What biaxial strain in the (001) plane brings the volume per atom of NbW2Mo2 (Fmm2) to 15.61 Å³? We accept anything within 0.03 Å³ and find it with PBEsol calculations in VASP. Keep in mind that runs are possible only at -1.5, -0.75, 0, +0.75 and +1.5 %, and at no other setting.

The first run is at 0 %, and it gives 15.86 Å³.

The value so far is too high. We know that stretching a crystal usually gives it more volume, so the next setting should be on the side this points to. That is −1.5 %, and it gives 15.60 Å³. Close enough, so no further runs are needed.